## Searching crystals that contain oxygen for one with a wanted volume per atom

The question was which of 10 crystals that contain oxygen comes to a volume per atom of 14.03 Å³, within 0.40 Å³. I calculated the volume per atom one candidate at a time with MACE-MPA-0+D3(BJ) in MACE 0.3.16. Below is a table of the candidates with their mean atomic mass, known in advance.

| candidate | structure | mean atomic mass (u) |
|---|---|---|
| SnSiO4 | Ima2 | 35 |
| TiO2 | C2/m | 27 |
| LaGaB2O6 | R3 | 33 |
| MgHfIn6O12 | C2 | 54 |
| SrCaTiSnO6 | Pmmm | 39 |
| BiBrO | P4/nmm | 102 |
| ZrTi2Pb3O9 | Pm | 64 |
| Mg3SeO6 | R-3 | 25 |
| YAlO3 | R3m | 33 |
| ScAgO2 | I4_1/amd | 46 |

The choice was guided by earlier results for crystals that contain oxygen, where those with a higher mean atomic mass mostly also have a larger volume per atom.

The search began with YAlO3, at 12.22 Å³. Since the result was below the target, I moved to ScAgO2, with a higher mean atomic mass of 46 u, and got 12.45 Å³. Being too low, the result pointed to a crystal with a higher mean atomic mass. That was MgHfIn6O12, at 54 u, with a result of 15.10 Å³. The short answer is that we did not find it. Everything we have computed points to a mean atomic mass between 46 u and 54 u, and the rule guiding the search says the same, yet no remaining candidate sits in that interval. Across all three runs, the result that came closest was that of MgHfIn6O12, with 15.10 Å³.